Finding the biaxial strain in the (0001) plane that gives Si3C (R3m) its target Fermi velocity

We want the biaxial strain in the (0001) plane at which the Fermi velocity of Si3C (R3m) comes to 7.84 ×10⁵ m/s, give or take 0.10 ×10⁵ m/s. Calculations with PBE in VASP should tell us. We can run the calculations at -2.4, -1.2, 0, +1.2 and +2.4 % and at no other settings.

First up is +1.2 %, giving 5.92 ×10⁵ m/s. That is too low, and one run does not show which way to move, so the second run goes at +2.4 %. It gives 5.29 ×10⁵ m/s. A linear estimate from the last two points puts the target near -2.5 %, so we run the closest setting, -2.4 %, and get 7.85 ×10⁵ m/s. That result is within the tolerance, which wraps up the search after three runs.

All of the runs mentioned so far are summarised below, in the sequence in which they were made.

| strain (%) | mean Fermi velocity (×10⁵ m/s) |
|---|---|
| 1.2 | 5.92 |
| 2.4 | 5.29 |
| -2.4 | 7.85 |